The task is to find the strain along [0001] under uniaxial stress at which the mean nearest-neighbour distance of KSnS2 (R-3m) reaches 2.8375 Å, within 0.0007 Å. We answer it with PBEsol calculations in GPAW. Calculations are available only at 0, +1, +2 and +3 %, so the answer has to be chosen from among these settings.

At +3 %, the first run gives a value of 2.8431 Å. The result up to now is too high. It is known that stretching a crystal usually moves its atoms apart, so the setting should be changed in that sense, and we therefore try +2 %, obtaining 2.8391 Å.

This moved towards the target but fell short, so we go further, to +1 %, and obtain 2.8354 Å. The target of 2.8375 Å lies between the results for +1 % and +2 %, which are neighbouring settings, yet neither result is within the tolerance. The closer of the two is +2 %, with 2.8391 Å, and a straight line between the two results reaches the target at about +1.6 %.